Biaxial strain in the (0001) plane needed for a given in-plane stress in NbVCN (P3m1)

This search varies the biaxial strain in the (0001) plane for NbVCN (P3m1). The target is an in-plane stress of −11.284 GPa, give or take 2.000 GPa. The calculations use PBEsol in Quantum ESPRESSO. Runs are possible only at -3, -1.5, +1.5 and +3 %.

First run: at +3 %, the value is 17.945 GPa. The value so far is too high. We know that more stretching needs more tensile stress. This points to +1.5 % as the next setting. It gives 9.667 GPa.

A straight line through the last two runs reaches the target at about −2.3 %. The nearest available setting is −3 %. It gives −23.039 GPa. A linear estimate from the last two runs points to about −1.4 %. We run at −1.5 %, the closest setting available. The result is −10.867 GPa. The tolerance is met, so the search ends. It took four runs in total.

All runs described above are listed here in order.

| strain (%) | in-plane stress (GPa) |
|---|---|
| 3 | 17.945 |
| 1.5 | 9.667 |
| −3 | −23.039 |
| −1.5 | −10.867 |